Using PBEsol in GPAW 26.7.0, we search for the biaxial strain in the (001) plane at which the volume per atom of Si3Ge3SnC (Pm) equals 20.3 Å³, give or take 0.1 Å³. Calculations are available only at 0, +1, +2 and +3 %, so the answer has to be one of these settings.

Starting at +3 %, we find 20.6 Å³. At present the result is too high. We know that stretching a crystal usually gives it more volume, and this points towards +1 %. That setting gives 20.0 Å³.

The linear estimate from the last two runs is about +2.0 %. The nearest setting we can use is +2 %, giving 20.3 Å³. The result is therefore acceptable and no further runs are needed.